The goal is the share of Bi replaced by Sb that brings the Poisson's ratio of MgBi2O6 (P4_2/mnm) to 0.287, with a tolerance of 0.001. The runs use PBEsol in the unnamed code. Our setup supports runs at 0, 25, 50, 75 and 100 % only.

A first run at 25 % returns 0.291. To find the direction after a result above the target, we run at 75 % and obtain 0.274. The results at 25 % and 75 % lie on either side of the target. A run at 50 %, between them, yields 0.286. This value falls within the tolerance, and the search concludes. Interpolating between the runs puts exactly 0.287 at about 45.0 %.